# What thickness of a film with (110) faces brings the surface energy of MoSiGe (I4mm) to a target value

Which thickness of a film with (110) faces brings the surface energy of MoSiGe (I4mm) to 2.256 J/m², give or take 0.004 J/m²? The calculations below, done with LDA in GPAW, settle it. Runs were only possible at 4.6, 6.8, 9.1 and 11.4 Å, so the answer is limited to those points.

First try: 4.6 Å, which gives 2.188 J/m². With the first run at the end of the range already too low, the search could only move one way. Running 6.8 Å gave 2.247 J/m².

Continuing in the same direction to 9.1 Å gives 2.258 J/m². With that, the target is met within tolerance and no further runs are needed.